Selection of a crystal from films that contain tellurium by its electron affinity

This section identifies a crystal among 11 films that contain tellurium whose electron affinity equals 4.45 eV within 0.06 eV. Each candidate is calculated in turn with LDA in PySCF. All calculations use structures that we first relax with PBE. We list the band gap of all candidates, taken from earlier calculations, in the table below.

| candidate | crystal structure | film | band gap (eV) |
|---|---|---|---|
| Hg2TeSe(11-20) | P3m1 | 9.1 Å | 0.7 |
| Ge2SnTe2S(010) | Cm | 4.2 Å | 1.0 |
| GeSn4Te4Se(11-20) | R3m | 4.4 Å | 0.8 |
| PbTe(001) | rock salt | 19.7 Å | 1.0 |
| TlMo3Te3(0001) | P6_3/m | 9.2 Å | 0.2 |
| Ge2SnTe3(010) | Cm | 4.3 Å | 0.6 |
| Pb2TeS(11-20) | R-3m | 8.9 Å | 1.1 |
| CdTe(10-10) | wurtzite | 16.2 Å | 1.0 |
| Pb3Te2Se(10-10) | P-3m1 | 7.9 Å | 0.5 |
| Li4In2Te3(111) | – | 11 Å, In at the surface | 1.6 |
| Li2Te(111) | – | 11 Å, Li at the surface | 3.0 |

The choice of candidates follows a trend seen in earlier results for films that contain tellurium. In these, a larger band gap usually comes with a smaller electron affinity. For Pb2TeS(11-20), the first candidate, the calculation gives 3.91 eV. A smaller band gap should raise the result, so we calculate Ge2SnTe3(010), with 0.6 eV, and find 4.33 eV. A linear estimate from the last two results places the target near a band gap of 0.5 eV. The nearest remaining candidate, Pb3Te2Se(10-10) with 0.5 eV, yields 4.39 eV. This makes it the crystal sought, and the search stops here.